Target volume per atom of Ta4Nb3C7 (R3m): scan in biaxial strain in the (0001) plane

Calculations with UPET 0.3.1 at the PET-OMat-S level are used to find the biaxial strain in the (0001) plane at which Ta4Nb3C7 (R3m) has a volume per atom of 11.444 Å³ ± 0.030 Å³. The data set contains runs at -2, -1, 0, +1 and +2 % and at no other settings.

A first calculation at 0 % gives 11.315 Å³. +2 % is chosen next. The value so far is too low, and stretching a crystal usually gives it more volume. The run with +2 % gives 11.575 Å³. A linear estimate based on the last two runs gives +1.0 %. The closest available setting is +1 %. It yields 11.442 Å³. This value meets the target within the tolerance, and the search is finished after three runs.